## LiICl2 (R-3m): reaching a set minimum direct gap by adjusting pressure

For LiICl2 (R-3m), I want to know at which pressure the minimum direct gap equals 2.771 eV to within 0.010 eV. I run GPAW 26.7.0 with HSE06@PBE at a series of settings to find out. The starting point was a set of structures relaxed earlier with PBE+D3(BJ). Runs are possible only at 0, 1.5, 3 and 4.5 GPa, so the answer has to come from these settings.

At 0 GPa I get 3.046 eV. Since the first value, taken at one end of the available settings, was too high, the remaining candidates all lie on a single side. Next comes 3 GPa, and it gives 2.831 eV.

The linear estimate from the last two runs is about 3.8 GPa. At 4.5 GPa, the nearest setting I can use, the result is 2.772 eV. With that, the target of 2.771 eV is met within the tolerance, after three runs in total.